### Tuning the lattice parameter b of TiSi2 (Cmcm) through the share of Si replaced by Ge

The aim of this part of the work was to locate the share of Si replaced by Ge for which the lattice parameter b of TiSi2 (Cmcm) equals 13.43 Å within a tolerance of 0.01 Å. The calculations were carried out with PBEsol in VASP 6.6.1. Since runs are possible only at 0, 5, 12.5 and 25 %, the answer is restricted to these values.

An initial calculation at 12.5 % yields 13.47 Å. The result lies above the target. Because one run alone does not indicate the direction of change, we carried out a second calculation at 25 %, which yields 13.60 Å.

Since the change went the wrong way, the following run was placed on the opposite side, at 5 %. It gives 13.40 Å. Between the neighbouring settings 5 % and 12.5 % the result passes the target of 13.43 Å, yet neither setting gives a value within the tolerance, so the search concluded without a match. The nearer result belongs to 5 % (13.40 Å), and interpolating linearly suggests the target would be met at about 8.2 %.